Among 14 crystals that contain lithium, we look for one with a shear modulus of 40.8 GPa, to within 3.0 GPa. Calculations use SevenNet-l3i5 in SevenNet 0.13.0, one candidate per run. We start from the mean nearest-neighbour distance of each candidate, known from earlier calculations:

\begin{tabular}{lr}
\hline
candidate & mean nearest-neighbour distance (Å) \\
\hline
LiTaGeO5 (Pnma) & 1.825 \\
Li2NbSbS6 (R-3) & 2.479 \\
Li2NbSbO6 (P4/m) & 2.069 \\
LiTaO3 (R3c) & 1.960 \\
NaLiTi4O6 (P-3m1) & 2.118 \\
Li4AlGa3O8 (P1) & 1.874 \\
Li2Al3CuO6 (C2/m) & 1.915 \\
Li2TaNbS6 (R-3) & 2.463 \\
Li3La2YO6 (C2/m) & 1.957 \\
Cs2LiLuCl6 (R-3m) & 2.814 \\
Li12AgHg3 (Pm-3m) & 2.811 \\
LiBiO3 (R-3c) & 1.974 \\
LiAu7O4 (C2/m) & 1.985 \\
CsLiMoO4 (F-43m) & 2.065 \\
\hline
\end{tabular}

We choose candidates with one rule in mind: in earlier results for crystals that contain lithium, those with a larger mean nearest-neighbour distance mostly had a lower shear modulus.

The calculation for Li2NbSbO6, our first candidate, gives a shear modulus of 89.8 GPa. The last value is too high. A larger mean nearest-neighbour distance points to Li12AgHg3, at 2.811 Å, which gives 7.0 GPa. A linear estimate based on the last two results gives a mean nearest-neighbour distance of about 2.508 Å. The closest remaining candidate, Li2NbSbS6 with 2.479 Å, gives 16.9 GPa. That's too low, so next is a crystal with a smaller mean nearest-neighbour distance: NaLiTi4O6, at 2.118 Å. It gives 42.0 GPa. The value is within the tolerance, so the search ends with this crystal after four runs.